The aim is to find the share of S replaced by Te at which the volume per atom of Zn3Hg2Se2S3 (R3m) reaches 28.945 Å³, within 0.300 Å³. This is determined with PBE calculations in VASP. Runs are available at 0, 33.3, 66.7, 83.3 and 100 % and at no intermediate or further settings.

The first calculation is done at 100 % and gives 29.983 Å³. With the first run at the edge of the range giving too high a value, the search could only move in one direction. 66.7 % was therefore used next and gave 27.961 Å³. A linear estimate based on the last two runs gives 83 %. This is rounded to the nearest available setting, 83.3 %, which gives 28.926 Å³. This meets the target: at 83.3 %, the value is 28.926 Å³.